The aim is to find the pressure at which CrB (I4_1/amd) has a density of 6.35 g/cm³ (within 0.01 g/cm³), using r2SCAN calculations carried out with VASP. At 0, 5, 10 and 15 GPa, and at no other setting, runs could be performed.

The first run, at 15 GPa, gives 6.62 g/cm³. So far the result is too high, and pressure raises the density. The search therefore moves to 10 GPa, where the value is 6.53 g/cm³. From a straight line through the two most recent results, the target should be met at roughly 0.0 GPa. At 0 GPa, the nearest available setting, the result is 6.35 g/cm³. This lies within the tolerance, so the search ends here.

For reference, the runs discussed above are summarized below in chronological order.

| pressure (GPa) | density (g/cm³) |
|---|---|
| 15 | 6.62 |
| 10 | 6.53 |
| 0 | 6.35 |